# Screening crystals that contain bismuth for a chosen maximum zone-centre phonon frequency without LO shift

This search covers 11 crystals that contain bismuth. The target is a maximum zone-centre phonon frequency without LO shift of 212 cm⁻¹, within 20 cm⁻¹, and each candidate gets its own SevenNet-0 run in SevenNet.

Earlier calculations provide the following values of mean nearest-neighbour distance for the candidates.

<table>
<tr><th>candidate</th><th>mean nearest-neighbour distance (Å)</th></tr>
<tr><td>In3Ni8Bi (P-6m2)</td><td>2.54</td></tr>
<tr><td>Sc2TiBiO6 (R3)</td><td>2.07</td></tr>
<tr><td>YPb2BiO6 (P4/mmm)</td><td>2.29</td></tr>
<tr><td>Al3Ga2BiAs4 (R3m)</td><td>2.50</td></tr>
<tr><td>MnSnBi2O6 (Cm)</td><td>2.07</td></tr>
<tr><td>ScAlBi2O6 (R3)</td><td>2.03</td></tr>
<tr><td>YbMg2Bi2 (P-3m1)</td><td>3.02</td></tr>
<tr><td>RbTl2Bi (Heusler)</td><td>3.58</td></tr>
<tr><td>VMnBi2 (P-3m1)</td><td>2.86</td></tr>
<tr><td>Ca2TiBiO6 (Fm-3m)</td><td>2.16</td></tr>
<tr><td>Sr2TaBiO6 (R-3)</td><td>2.15</td></tr>
</table>

We use a trend from earlier results for crystals that contain bismuth: where the mean nearest-neighbour distance is larger, the maximum zone-centre phonon frequency without LO shift is mostly lower.

First candidate: MnSnBi2O6, with 585 cm⁻¹.

Too high. Next is VMnBi2, whose mean nearest-neighbour distance is larger, at 2.86 Å. The result is 206 cm⁻¹.

This crystal fits, and the search is done after two runs.